The band gap of MgZnO2 (P4/mmm) depends on the biaxial strain in the (001) plane. We look for the biaxial strain in the (001) plane that gives 1.24 eV, within 0.02 eV. For this we run PW91 calculations in VASP. Only a fixed set of settings is available. These are -1.2, 0, +1.2 and +2.4 %.

At −1.2 %, the first run gives 1.62 eV.

The first run used the setting at one end of the range, and its result was too high. Only settings on one side of it are left. The next run uses +1.2 %. It gives 1.36 eV.

By a straight line through the last two points, the target lies at about +2.3 %. We run at +2.4 %, the nearest setting. This gives 1.25 eV.

This result matches 1.24 eV within the tolerance. So the search is complete.